**Finding a crystal with a set effective hole mass among crystals of space group C2/m**

One of 9 crystals of space group C2/m is wanted whose effective hole mass is 0.448 mₑ within 0.050 mₑ. The effective hole mass comes from PBEsol runs in CP2K, one crystal per run. All crystal structures had been relaxed with PBE before these calculations. Earlier calculations give the following minimum direct gaps for the candidates.

```
candidate   minimum direct gap (eV)
YAlN2                          2.02
InAu7O4                        0.52
SiGe                           0.55
Ba4TaGaO8                      3.29
Hf2SiGeO8                      1.38
SiGeSn2O8                      0.90
TlAu7O4                        0.56
NaAu7O4                        0.46
Sc4Al3InN8                     1.41
```

Earlier results for crystals of space group C2/m show that those with a larger minimum direct gap mostly have a larger effective hole mass. This guides the choice of candidates. Starting with YAlN2, the effective hole mass comes out at 1.030 mₑ. The result is above the target. We move to a smaller minimum direct gap and take Sc4Al3InN8 (1.41 eV), which gives 0.449 mₑ. This crystal matches the target value 0.448 mₑ, so the search stops after two runs.